Finding the biaxial strain in the (0001) plane that gives La2O3 (P-3m1) the wanted density

For La2O3 (P-3m1), we search for the biaxial strain in the (0001) plane that gives a density of 6.651 g/cm³, with a tolerance of 0.008 g/cm³. The calculations use r2SCAN in VASP 6.6.1. You can pick from -1.6, -0.8, 0, +0.8 and +1.6 %, and no other settings are possible for the runs.

Starting at 0 %, we obtain 6.606 g/cm³. We know that stretching a crystal usually lowers its density. With the current value too low, that points towards -1.6 %, and the run there gives 6.688 g/cm³. The linear estimate from the last two runs is about -0.88 %. At -0.8 %, the nearest available setting, we get 6.646 g/cm³. This is within the tolerance of the target, so the search stops here.